### Which of the crystals that contain silicon has the required density

We look among 12 crystals that contain silicon for one with a density of 1.99 g/cm³, to within 0.20 g/cm³. Each candidate is calculated separately with WC in Quantum ESPRESSO. Each candidate's mean atomic mass is known beforehand and appears in the table below.

```
candidate	structure	mean atomic mass (u)
Ti3AlSi	Pm-3m	39.73
VCoSi	half-Heusler	45.99
NiSi2	fluorite	38.29
Mg2Si	antifluorite	25.56
Si3Bi	Im-3m	73.31
TiMoSi4	P4/mmm	42.69
HfTaRu4Si4	P4/mmm	87.61
SiSe2	Pa-3	62.01
ZnSiN2	P3m1	30.37
NiSi	P2_13	43.39
ZrHfRu4Si4	P4/mmm	78.63
TiVSi	P4/nmm	42.30
```

For crystals that contain silicon, previous results indicate that the density mostly rises with the mean atomic mass: a higher mean atomic mass tends to mean a higher density. The choice of candidate follows this trend. The calculation for NiSi, our first candidate, returns 6.42 g/cm³. To bring the value down toward the target, we try a lower mean atomic mass. ZnSiN2, at 30.37 u, gives 4.81 g/cm³. Too high. We move to a crystal with a lower mean atomic mass, namely Mg2Si (25.56 u), which gives 2.00 g/cm³. That result is within the tolerance, so this crystal is the one sought.